Screening crystals of three elements for a target maximum zone-centre phonon frequency without LO shift

The question is which of 8 crystals of three elements reaches a maximum zone-centre phonon frequency without LO shift of 327.3 cm⁻¹ within 10.0 cm⁻¹. Calculations with r2SCAN in the unnamed plane-wave code address one candidate at a time.

The table below lists the volume per atom of every candidate, taken from earlier calculations.

```
candidate,structure,volume per atom (Å³)
Li4HN,I4_1/a,9.56
KMgP,P4/nmm,24.92
CoPd3Si8,Pm-3m,14.91
NiPd3Si8,Pm-3m,15.26
TiAlIr,I4mm,14.86
InCuSe2,P-4m2,24.59
HfPbO3,R3m,14.40
Al3InSb4,R3m,30.83
```

Guide for the choice: in earlier results on crystals of three elements, those with a larger volume per atom mostly had a lower maximum zone-centre phonon frequency without LO shift.

Candidate 1, KMgP: maximum zone-centre phonon frequency without LO shift 347.3 cm⁻¹. Above target. Al3InSb4, whose volume per atom is larger at 30.83 Å³, gives 325.8 cm⁻¹. This crystal matches the target of 327.3 cm⁻¹. The search ends after two runs.